The density of GeSn (I2_12_12_1) should come to 5.73 g/cm³, within 0.01 g/cm³. The biaxial strain in the (001) plane that achieves this is sought with PBEsol in GPAW 26.7.0. The available settings are -2.4, -1.6, -0.8 and 0 %, and nothing in between can be run.

A first calculation at 0 % returns 5.58 g/cm³. Current value: too low. It is known that stretching a crystal usually lowers its density. Accordingly, -0.8 % comes next and gives 5.63 g/cm³. The last two results, joined by a straight line, point to about -2.40 %. At -2.4 %, the closest setting, the value is 5.73 g/cm³. That is within the tolerance of the target, so the search ends.